Tuning the mean nearest-neighbour distance of Mn2SeO (R-3m) by pressure

We want the pressure at which Mn2SeO (R-3m) has a mean nearest-neighbour distance of 2.19 Å, with a tolerance of 0.01 Å. Each run is a PBEsol calculation in Quantum ESPRESSO. For this question, the set of allowed settings is fixed: 0, 5, 10 and 15 GPa.

Run 1 is at 0 GPa and gives 2.29 Å.

The next run uses 10 GPa and gives 2.23 Å. This choice follows from two facts: the value so far is too high, and pressure usually brings the atoms closer together.

The linear estimate from the last two runs is about 16.7 GPa. At 15 GPa, the nearest available setting, the result is 2.20 Å.

No further runs are needed, because this value is within the tolerance. In total, the search took three runs.

For reference, the runs described so far are given below in the order of calculation.

```
pressure (GPa),mean nearest-neighbour distance (Å)
0,2.29
10,2.23
15,2.20
```